Which of the crystals that contain aluminium reaches the wanted minimum direct gap

We search 15 crystals that contain aluminium for a minimum direct gap of 1.53 eV within 0.10 eV, running rSCAN in VASP for one candidate after another. Structures come from an earlier relaxation with PBEsol. The mean atomic mass of each candidate is already known:

<table>
<tr><th>candidate</th><th>structure</th><th>mean atomic mass (u)</th></tr>
<tr><td>Al3Ga3InN7</td><td>Cm</td><td>35.93</td></tr>
<tr><td>AlAgSe2</td><td>I-42d</td><td>73.20</td></tr>
<tr><td>LiAlO2</td><td>R-3m</td><td>16.48</td></tr>
<tr><td>Al2B3N5</td><td>R3m</td><td>15.64</td></tr>
<tr><td>Al2InN3</td><td>P3m1</td><td>35.13</td></tr>
<tr><td>Al4C3</td><td>R-3m</td><td>20.57</td></tr>
<tr><td>AlGa7As8</td><td>P-4m2</td><td>69.65</td></tr>
<tr><td>Sc2AlInN4</td><td>P4/mmm</td><td>35.97</td></tr>
<tr><td>AlIn3P4</td><td>P3m1</td><td>61.92</td></tr>
<tr><td>ScAlBi2O6</td><td>P-6m2</td><td>58.59</td></tr>
<tr><td>AlGa2AsP2</td><td>Cm</td><td>50.55</td></tr>
<tr><td>Al2SbP</td><td>P3m1</td><td>51.67</td></tr>
<tr><td>Al2BAsP2</td><td>P3m1</td><td>33.61</td></tr>
<tr><td>Al2GaN3</td><td>P3m1</td><td>27.62</td></tr>
<tr><td>GaAlSb2</td><td>Cm</td><td>85.06</td></tr>
</table>

Among crystals that contain aluminium, a higher mean atomic mass has mostly gone with a smaller minimum direct gap in earlier results. The search uses this to pick candidates.

Starting with Sc2AlInN4, we obtain a minimum direct gap of 1.25 eV. That is too low, so a crystal with a lower mean atomic mass comes next: Al2BAsP2, with a mean atomic mass of 33.61 u. It gives 1.49 eV. The search therefore ends here, with this crystal as the one sought.